The question was which of these 14 crystals of three elements has a maximum atomic spin moment of 2.85 μB, give or take 0.20 μB. I ran the candidates one by one with PBE+U in VASP. Earlier calculations give the volume per atom for each candidate:

```
candidate           volume per atom (Å³)
CrWO5 (P4/n)                        13.0
Co2Re2O7 (R-3m)                     11.6
CaEu4O5 (I4/m)                      16.6
MnRe2O6 (P4_2/mnm)                  11.7
K2Ni3O4 (C2/c)                      14.7
Co3BiF12 (Im-3m)                    16.4
Eu2NbC2 (P4_2/mnm)                  19.8
Na4CoO3 (Cc)                        15.1
Eu3Mg3Sb4 (I-43d)                   29.9
RbCr4F13 (I-4)                      14.6
Mg3V2O8 (Cmce)                      11.5
BaNiF4 (Cmc2_1)                     15.1
Eu3Pt7B2 (R-3m)                     17.6
K2V3O8 (P4bm)                       17.2
```

Earlier results for crystals of three elements show that those with a larger volume per atom mostly have a larger maximum atomic spin moment. I used that to pick the next candidate.

The first candidate was CaEu4O5. Its maximum atomic spin moment came out at 6.72 μB. Too high. Next was Mg3V2O8, with a smaller volume per atom of 11.5 Å³. The result was 0.00 μB. The last two results, on a straight line, call for a volume per atom near 13.7 Å³. Among the remaining crystals, CrWO5 is closest with 13.0 Å³. Its result was 2.48 μB. A straight line through the last two results puts the target at a volume per atom of about 13.2 Å³. Of those left, RbCr4F13 comes nearest, at 14.6 Å³. It gave 2.92 μB. This one fits, so I stopped here.